A longitudinal speed of sound of 9.63 km/s, to within 0.06 km/s, is wanted from among 9 crystals of two elements. The longitudinal speed of sound is worked out in CP2K 2026.2 with PBE, one crystal at a time. Earlier calculations give the volume per atom of each candidate, as listed below.

\begin{tabular}{lrr}
\hline
candidate & structure & volume per atom (Å³) \\
\hline
Nb3Si & Pm-3n & 16.694 \\
ScS & rock salt & 17.613 \\
LaS & rock salt & 25.597 \\
TiRu & CsCl type & 14.628 \\
ScN & rock salt & 11.487 \\
NbP4 & P4/mmm & 16.837 \\
YS & rock salt & 20.981 \\
GaN & wurtzite & 11.906 \\
MnF2 & rutile & 13.507 \\
\hline
\end{tabular}

For crystals of two elements, earlier results link a larger volume per atom with a lower longitudinal speed of sound in most cases. That trend steers the choice of candidate.

Starting with NbP4, the result is 7.17 km/s.

That is too low, so next comes a crystal with a smaller volume per atom: ScN, at 11.487 Å³. It gives 9.67 km/s.

This is the crystal that was looked for, so the search ends here.